**Target transverse strain of MoS2 (R3m): scan over strain along [1-100] under uniaxial stress**

At which strain along [1-100] under uniaxial stress does the transverse strain of MoS2 (R3m) come to 0.50 %, within 0.05 %? Runs with LDA in CP2K were made to find out. No runs were possible between or beyond the listed settings, which were -2, -1, +1 and +2 %.

A first run at +2 % gave −0.49 %. The value so far was too low. Since a crystal that is stretched in one direction usually shrinks across it, the next run used −1 %, which gave 0.25 %. A straight line through the last two runs reached the target at about −2.0 %. The nearest setting available, −2 %, gave 0.50 %. This was within the tolerance, and the search ended after three runs.